# The biaxial strain in the (0001) plane at which CaMg2Bi2 (P-3m1) reaches the target density

For CaMg2Bi2 (P-3m1), the density is to be brought to 5.744 g/cm³, within 0.006 g/cm³, by varying the biaxial strain in the (0001) plane. Calculations with PBEsol in GPAW supply the values. Runs can be performed at -0.5, 0, +0.5 and +1 % and at no other settings.

The search begins at 0 %, which gives 5.705 g/cm³. It is established that stretching a crystal usually lowers its density. With the value so far too low, the search continues at -0.5 %. The result is 5.743 g/cm³. With the target at 5.744 g/cm³, the result falls within the tolerance. The search therefore stops.